In this exercise, the pressure is varied until the volume per atom of Zn2Hg2TeSe3 (Pm) lies within 0.1 Å³ of 24.3 Å³. The volume per atom is calculated with Stillinger-Weber in LAMMPS 22 Jul 2025. Runs can only be set up at the following settings: 0, 2, 4 and 6 GPa.

We start at 0 GPa and obtain 26.6 Å³. So far the result is too high, and it is known that pressure lowers the volume per atom. The search therefore continues with 4 GPa and obtains 25.0 Å³. From a linear estimate based on the last two runs, the target lies near 5.7 GPa. The closest setting we can use is 6 GPa, giving 24.3 Å³. That is close enough to 24.3 Å³ to lie within the tolerance, so the search stops after three runs.